**Which of the crystals that contain oxygen has the wanted electronic permittivity**

Among 9 crystals that contain oxygen, one with an electronic permittivity of 4.84, within 0.10, is sought. Calculations with LDA in Quantum ESPRESSO 7.5 are run one candidate at a time. The structures used here were relaxed with PBEsol before these calculations were made.

Earlier calculations report the minimum direct gap for all candidates. The values are collected in the following table.

| candidate | structure | minimum direct gap (eV) |
|---|---|---|
| NaNO3 | R-3c | 3.2 |
| CaO2 | I4/mmm | 2.9 |
| Y2O3 | P-3m1 | 4.5 |
| ZrHfO4 | Cmmm | 3.6 |
| BeO | zinc blende | 7.6 |
| K2TaNbO6 | P4/mmm | 1.9 |
| NaCNO | R3m | 4.4 |
| BaO2 | I4/mmm | 2.0 |
| BaTiO3 | cubic perovskite | 1.8 |

Earlier results for crystals that contain oxygen show a trend. Those with a larger minimum direct gap mostly have a lower electronic permittivity. We use this to guide the choice.

BeO is the first candidate. It gives 3.11. The value falls short of the target. Y2O3, whose minimum direct gap is smaller at 4.5 eV, is calculated next. It gives 4.48. By a linear estimate, the target needs a minimum direct gap of about 3.7 eV. Among the remaining crystals, ZrHfO4 is closest at 3.6 eV. Its result is 4.89. This is the crystal we were looking for. No more candidates are needed.